We searched 11 crystals that contain titanium for a density of states near the Fermi level of 0.74 states/eV per atom within 0.03 states/eV per atom, running PBEsol in Quantum ESPRESSO on one candidate at a time.

From earlier calculations, the candidates had the following values of volume per atom:

```
candidate           volume per atom (Å³)
TiWO4 (I-4m2)                      10.81
TiNiGe2 (Pmn2_1)                   14.29
LaTiPb (P6_3/mmc)                  24.41
Ti3Co3SiGe2 (P-6)                  13.04
Ti3Co2NiSi3 (Amm2)                 12.62
TiTa2NbC4 (Cm)                     10.71
TiTaIr4 (F-43m)                    15.59
Hf2TiCN2 (I4/mmm)                  11.04
TiMo2 (CdI2 type)                  15.30
ZrTi3N4 (Pm-3m)                    10.03
Ti2WCN2 (P3m1)                      9.67
```

In earlier results for crystals that contain titanium, the density of states near the Fermi level was mostly higher when the volume per atom was larger. The candidates were chosen with this in mind.

The density of states near the Fermi level of TiTaIr4, the first candidate, was 1.29 states/eV per atom.

Too high: the next choice was ZrTi3N4, whose volume per atom was smaller at 10.03 Å³. The result was 0.41 states/eV per atom.

A linear estimate from the last two results gave a volume per atom of about 12.11 Å³. The closest remaining candidate was Ti3Co2NiSi3 (12.62 Å³), which gave 0.75 states/eV per atom.

With this result the crystal was identified, and the search was complete.